# Finding a crystal with a chosen maximum zone-centre phonon frequency without LO shift among crystals that contain caesium

To find which of 13 crystals that contain caesium has a maximum zone-centre phonon frequency without LO shift of 178 cm⁻¹ within 10 cm⁻¹, candidates are calculated one at a time with PBE in VASP. For each candidate, the mean nearest-neighbour distance is already known from earlier calculations:

| candidate | mean nearest-neighbour distance (Å) |
|---|---|
| CsKPtBr3Cl3 (R3m) | 2.68 |
| Cs2LiInBr6 (Fm-3m) | 2.97 |
| CsCuI3 (P6_3/mmc) | 3.06 |
| CsCaBr3 (cubic perovskite) | 3.12 |
| CsBa2AsBr2 (P-6m2) | 3.45 |
| CsCaCl3 (cubic perovskite) | 2.96 |
| Cs2YAgCl6 (Fm-3m) | 2.89 |
| Cs2Rb2Se3S3 (Cm) | 2.74 |
| CsPbI3 (cubic perovskite) | 3.47 |
| CsRbSnI6 (F-43m) | 3.20 |
| CsPbCl3 (cubic perovskite) | 3.09 |
| Cs2PbF6 (Fm-3m) | 2.39 |
| CsPbBr3 (cubic perovskite) | 3.24 |

Earlier results for crystals that contain caesium show that those with a larger mean nearest-neighbour distance mostly have a lower maximum zone-centre phonon frequency without LO shift. This guides the choice of the next candidate.

The calculation for Cs2Rb2Se3S3, the first candidate, gives 444 cm⁻¹.

Too high, so CsBa2AsBr2 is tried next, with a larger mean nearest-neighbour distance of 3.45 Å. Its result is 152 cm⁻¹.

To bring the value up, a crystal with a smaller mean nearest-neighbour distance is chosen: CsRbSnI6, at 3.20 Å. It gives 151 cm⁻¹.

The result for CsRbSnI6 moved away from the target, against the rule of thumb, so the mean nearest-neighbour distance is not all that counts. The search continues. To bring the value up, a crystal with a smaller mean nearest-neighbour distance is chosen: CsCaBr3, at 3.12 Å. It gives 182 cm⁻¹.

This is the crystal the search was looking for, found after four runs.